At what share of Ta replaced by Nb is the lattice parameter b of Ta2O5 (Cmmm) 13.078 Å, to within 0.003 Å? We find out with r2SCAN calculations in the unnamed code. Runs are possible only at 0, 25, 50, 75 and 100 %.

We start at 25 % and get 13.048 Å.

The result falls short of the target. With one run the direction is unknown, so the next run uses 75 %, which gives 13.076 Å. The result is close enough to the target of 13.078 Å. The search stops here.